## The pressure required for a target mean nearest-neighbour distance in TaRuN2 (P-6)

At which pressure does TaRuN2 (P-6) attain a mean nearest-neighbour distance of 2.0338 Å, to within 0.0010 Å? This was determined from MACE-MPA-0 calculations performed with MACE. Calculations are available only at the following settings: 0, 1.5, 3 and 6 GPa.

At 0 GPa, the calculation gives 2.0438 Å.

It is known that pressure usually brings the atoms closer together. As the value so far was too high, the search moved to 3 GPa, where the result was 2.0339 Å.

With the target of 2.0338 Å reproduced within the tolerance, the search is complete.